The target was a bulk modulus of 60.9 GPa, with a tolerance of 3.0 GPa, and the candidates were 8 elemental crystals. Each run used LDA in VASP and covered a single candidate. Each candidate's volume per atom had been calculated earlier. The values were as follows.

```
candidate  structure  volume per atom (Å³)
Zr            P6/mmm                21.627
Pd          P6_3/mmc                14.214
Sc               fcc                22.360
Hf            P6/mmm                20.628
Al               fcc                15.877
Y                hcp                29.868
Te            P3_121                31.408
Ge          I4_1/amd                18.195
```

The choice was guided by earlier results for elemental crystals: among them, a larger volume per atom mostly came with a lower bulk modulus.

The first candidate was Te, whose bulk modulus came out as 41.5 GPa. The value lay below the target, so the search moved to a smaller volume per atom. For Y, with 29.868 Å³, the calculation gave 44.1 GPa. According to a straight line through the two latest points, the target corresponded to a volume per atom near 19.917 Å³. We chose Hf, whose volume per atom of 20.628 Å³ came closest, and obtained 123.8 GPa. Since the last result was too high, a candidate with a larger volume per atom was taken. For Sc (22.360 Å³), 59.0 GPa was obtained. This crystal met the target within the tolerance, and the search ended after four runs.